### Phonon-limited electron mobility at 300 K in the strained plane of AlB2PN2 (I-4m2) as a function of biaxial strain in the (001) plane

Calculations with PBEsol in Quantum ESPRESSO determine the biaxial strain in the (001) plane at which the phonon-limited electron mobility at 300 K in the strained plane of AlB2PN2 (I-4m2) comes to 928.2 cm²/(V s), within 30.0 cm²/(V s). The mobility also draws on other calculations: HSE06 bands from VASP, and GGA electron–phonon couplings from Quantum ESPRESSO. Runs are available only at -2.4, -1.2, 0, +1.2 and +2.4 %.

At +1.2 %, the first result is 475.6 cm²/(V s). The first value falls short of the target. A run at -1.2 % is needed to show the direction and yields 848.9 cm²/(V s).

Since the target was not yet reached, the search goes further to -2.4 %, which gives 926.4 cm²/(V s). This meets the target of 928.2 cm²/(V s) within the tolerance, and the search stops after three runs.